### Refractive index at 589 nm screening across crystals of two elements

Question: which of 12 crystals of two elements has a refractive index at 589 nm of 1.565, within 0.200? The refractive index at 589 nm is calculated with r2SCAN in VASP 6.6.1, one candidate at a time. For each candidate, the minimum direct gap from earlier calculations is as follows.

```
candidate	structure	minimum direct gap (eV)
GeO2	Pbca	2.826
FeSi	P2_13	0.350
WSi2	P6_222	0.846
BeO	P4_2/mnm	8.078
MgSe	rock salt	3.445
SiN2	Pa-3	6.353
MgO	rock salt	5.728
CdS	rock salt	2.313
CdTe	P3_121	0.710
PbTe	NiAs type	0.481
Mg2Si	antifluorite	2.492
ScN	zinc blende	2.812
```

Earlier results for crystals of two elements show that those with a larger minimum direct gap mostly have a lower refractive index at 589 nm. This guides the choice of candidates.

The first candidate is GeO2. Its refractive index at 589 nm comes out as 1.989.

The result is too high. MgSe, with a larger minimum direct gap of 3.445 eV, follows and gives 2.567.

Contrary to the rule, MgSe lies further from the target than the previous candidate, so the minimum direct gap does not determine the result alone. Since the result exceeds the target, the search turns to MgO, whose minimum direct gap is larger, at 5.728 eV. Its result is 1.698.

This meets the target within the tolerance, and the search among the crystals ends here.